## Identification of a crystal with a target work function among films that contain caesium

The aim was to find which of 8 films that contain caesium has a work function of 2.201 eV to within 0.080 eV. Candidates were calculated one after another with Quantum ESPRESSO at the PBEsol level. For each candidate, the mean nearest-neighbour distance obtained in earlier calculations is summarized in the table below.

```
candidate        crystal structure                    film  mean nearest-neighbour distance (Å)
CsK3(110)                   P4/mmm                   7.6 Å                               4.4864
CsC8(10-10)                 P6/mmm                   4.3 Å                               1.4874
CsK(101)                    P4/mmm                  11.7 Å                               4.7645
CsZrBr3(10-10)            P6_3/mmc                   6.9 Å                               2.9218
Cs2NbCuSe4(100)               Fddd                   4.3 Å                               2.6512
Cs2Sr9(311)                      –  8 Å, Cs at the surface                               4.1120
Cs2K(001)                        –  8 Å, Cs at the surface                               4.9499
Cs2WCl6(110)                 Fm-3m                  14.3 Å                               2.6189
```

Earlier results for films that contain caesium show that those with a larger mean nearest-neighbour distance mostly have a smaller work function. This trend was used to guide the choice of candidates.

The calculation for Cs2NbCuSe4(100), chosen as the first candidate, yielded 3.550 eV.

As the value was too high, CsK3(110) was taken next because of its larger mean nearest-neighbour distance of 4.4864 Å. A value of 2.202 eV was obtained.

This crystal matches the target of 2.201 eV within the tolerance and was accordingly taken as the result of the search.